**Mean nearest-neighbour distance of GaP (zinc blende) as a function of biaxial strain in the (001) plane**

Target: a mean nearest-neighbour distance of 2.3594 Å for GaP (zinc blende), within 0.0020 Å. Setting: biaxial strain in the (001) plane. Method: PBE+D3(BJ) in Quantum ESPRESSO. For this, the options are -1.5, 0, +1.5 and +3 %, with nothing outside that list.

We start at +3 %, which gives 2.3863 Å.

0 % comes next, because the value is too high and stretching a crystal usually moves its atoms apart. This run gives 2.3599 Å.

This result is within tolerance, and the search is done.